# Which share of Au replaced by Ag brings MgAu (CsCl type) to the wanted density?

This report tracks a search: we vary the share of Au replaced by Ag for MgAu (CsCl type) until its density reaches 9.583 g/cm³ within 0.200 g/cm³, calculating with PBEsol in VASP. We restrict the search to 0, 25, 50, 75 and 100 %, since the setup allows runs at these settings only.

The first run, at 50 %, gives 8.430 g/cm³. Since the value is too low and one point gives no direction, we make a second run at 75 %. It yields 7.317 g/cm³.

By a linear estimate, the target lies at about 24 %. The run at 25 %, the nearest available setting, gives 9.546 g/cm³. This is within the tolerance, so the search ends.